Among 11 crystals of space group P-1, the one with a minimum direct gap of 1.54 eV is to be found, to within 0.10 eV. The candidates are calculated one at a time in VASP with PBEsol.

For each candidate, the volume per atom has been calculated before. The values are as follows.

| candidate | volume per atom (Å³) |
|---|---|
| AlAuPt2F12 | 13.332 |
| Fe2SbAsS2 | 14.964 |
| Li4SiO4 | 9.154 |
| NbAlO4 | 12.047 |
| TiGeSn2O8 | 11.028 |
| Li4GeO4 | 9.810 |
| VCdAsO6 | 11.637 |
| Li4SnO4 | 10.378 |
| LaB2ClO4 | 13.273 |
| In8SiGeO16 | 13.110 |
| K2SnSe3 | 32.860 |

From earlier results it is known that, for crystals of space group P-1, the minimum direct gap is mostly smaller when the volume per atom is larger. This rule, which is limited to crystals of space group P-1, is followed here.

The first candidate is Li4SiO4, for which a minimum direct gap of 5.09 eV is obtained. The result lies above the target. For this reason K2SnSe3 is taken next, as its volume per atom is larger (32.860 Å³). A value of 1.61 eV is obtained. The crystal that was sought has thus been found.